Which of 16 films with (11-20) faces has an ionisation energy of 5.42 eV, within 0.07 eV? We calculate the ionisation energy one candidate at a time with RPBE in VASP 6.6.1. The structures had been relaxed beforehand with PBEsol.

From earlier calculations, the band gap of every candidate is already known:

<table>
<tr><th>candidate</th><th>crystal structure</th><th>film</th><th>band gap (eV)</th></tr>
<tr><td>CuAgBr2(11-20)</td><td>R3m</td><td>8.1 Å</td><td>1.24</td></tr>
<tr><td>GaInTe2(11-20)</td><td>R-3m</td><td>4.2 Å</td><td>0.51</td></tr>
<tr><td>GaBAs2(11-20)</td><td>R3m</td><td>7.4 Å</td><td>0.65</td></tr>
<tr><td>Zn2SeS(11-20)</td><td>R3m</td><td>7.8 Å</td><td>2.35</td></tr>
<tr><td>InN(11-20)</td><td>wurtzite</td><td>5.3 Å</td><td>0.47</td></tr>
<tr><td>AlCuO2(11-20)</td><td>P6_3/mmc</td><td>7.1 Å</td><td>1.58</td></tr>
<tr><td>AlBSbAs(11-20)</td><td>R3m</td><td>3.8 Å</td><td>1.29</td></tr>
<tr><td>Pb5Te2Se2S(11-20)</td><td>R3m</td><td>8.8 Å</td><td>1.08</td></tr>
<tr><td>GaBP2(11-20)</td><td>P3m1</td><td>3.5 Å</td><td>1.31</td></tr>
<tr><td>LiNbO3(11-20)</td><td>R3c</td><td>10.3 Å</td><td>3.13</td></tr>
<tr><td>ScAgS2(11-20)</td><td>R3m</td><td>7.4 Å</td><td>1.74</td></tr>
<tr><td>GaInSb2(11-20)</td><td>P3m1</td><td>6.7 Å</td><td>0.54</td></tr>
<tr><td>Si3Ge(11-20)</td><td>R3m</td><td>3.9 Å, H-capped</td><td>2.18</td></tr>
<tr><td>CdPbSe2(11-20)</td><td>R-3m</td><td>8.3 Å</td><td>1.13</td></tr>
<tr><td>AlGaAsN(11-20)</td><td>P3m1</td><td>7.1 Å</td><td>0.62</td></tr>
<tr><td>ScAlO3(11-20)</td><td>R3c</td><td>5.1 Å</td><td>3.75</td></tr>
</table>

Earlier results for films with (11-20) faces show that those with a larger band gap mostly have a higher ionisation energy. This guides the choice of candidates.

First up is Pb5Te2Se2S(11-20): 4.61 eV. The value lies below the target. Next is Zn2SeS(11-20), whose band gap of 2.35 eV is larger, and it gives 5.76 eV. A linear estimate based on the last two results gives a band gap of about 1.97 eV. Of the remaining crystals, Si3Ge(11-20) is closest at 2.18 eV, and its result is 5.01 eV. The search ends without a match. Going by the results so far and the rule that guided the search, the wanted crystal should have a band gap between 2.18 eV and 2.35 eV, but none of the untried candidates falls in that range. The closest result came from Zn2SeS(11-20), at 5.76 eV.